**Controlling the uniaxial stress of NbSiC2 (P3m1) by strain along [11-20] under uniaxial stress**

The question is at which strain along [11-20] under uniaxial stress the uniaxial stress of NbSiC2 (P3m1) reaches -5.30 GPa, within 0.50 GPa. Calculations with PET-OMAD-S in UPET 0.3.1 answer it. Calculations are available only at -2, -1, +1 and +2 %, so the answer must be chosen from these settings.

In the first run, at -1 %, the value obtained is -2.66 GPa. Because more stretching needs more tensile stress, a value that is too high calls for a move to -2 %. That setting gives -5.54 GPa. This agrees with the target of -5.30 GPa within the tolerance, so the search ends after two runs.